## Selection of crystals of space group P4/mmm by maximum zone-centre phonon frequency without LO shift

Among 12 crystals of space group P4/mmm, one is sought whose maximum zone-centre phonon frequency without LO shift equals 181.5 cm⁻¹, to within 20.0 cm⁻¹. Candidates are calculated one after another with PET-MAD-S 1.6, using UPET.

The following table lists the candidates together with their mean atomic mass, which is already known.

| candidate | mean atomic mass (u) |
|---|---|
| W3MoS12 | 64.5 |
| Na2AlTlCl6 | 49.0 |
| InAg2Au | 131.9 |
| Cs2IBr | 118.2 |
| TaNbRu6 | 110.0 |
| VAu3 | 160.5 |
| HfNbGe2 | 104.2 |
| Sr2VAlO6 | 34.9 |
| NaAgICl | 73.3 |
| NaCuBr2 | 61.6 |
| SrMg2Al | 40.8 |
| Cs2GeSnBr6 | 93.7 |

For crystals of space group P4/mmm, the maximum zone-centre phonon frequency without LO shift has been found in most cases to decrease as the mean atomic mass increases, which informs the selection of the next candidate.

1. The first calculation concerns SrMg2Al and yields a maximum zone-centre phonon frequency without LO shift of 233.8 cm⁻¹.
2. As the result is too high, Na2AlTlCl6 is chosen next, its mean atomic mass of 49.0 u being higher. It produces 585.9 cm⁻¹.
3. The result for Na2AlTlCl6 moved away from the target, contrary to the rule of thumb, which shows that the mean atomic mass does not determine the outcome alone. The search continues nonetheless. Since the value exceeds the target, the search turns to a crystal with a higher mean atomic mass, namely InAg2Au (131.9 u). The result is 143.2 cm⁻¹.
4. A linear estimate from the last two results puts the target near a mean atomic mass of 124.7 u. Of the candidates still available, Cs2IBr, at 118.2 u, is closest, and its calculation yields 81.7 cm⁻¹.
5. For Cs2IBr, the result moved away from the target in spite of the rule of thumb. Evidently the mean atomic mass is not all that matters, and further candidates are considered. As the result is too low, Cs2GeSnBr6 is chosen next, its mean atomic mass of 93.7 u being lower. It produces 156.6 cm⁻¹.
6. The last two results, taken along a straight line, suggest a mean atomic mass near 85.6 u. Among those not yet calculated, NaAgICl comes closest at 73.3 u. Its result is 189.4 cm⁻¹.

At 189.4 cm⁻¹, the value obtained for NaAgICl meets the target, and the search concludes after six runs.